**Biaxial strain in the (100) plane and the mean nearest-neighbour distance of Ir3RuO8 (Immm): locating a target value**

Find the biaxial strain in the (100) plane for which the mean nearest-neighbour distance of Ir3RuO8 (Immm) equals 1.9382 Å, within 0.0020 Å. The calculations use PET-MAD-S 1.6 and run in UPET 0.3.1. The allowed settings are -3, -2, -1 and 0 %. We cannot run a calculation at any other setting.

Start with −3 %. The calculation returns 1.9115 Å.
We have a value that is too low. It is known that stretching a crystal usually moves its atoms apart. This points to −2 % as the next setting. That run gives 1.9250 Å.
A linear estimate from the last two runs gives about −1.0 %. The nearest available setting is −1 %. There we get 1.9387 Å.
This meets the target of 1.9382 Å within the tolerance. The search took three runs.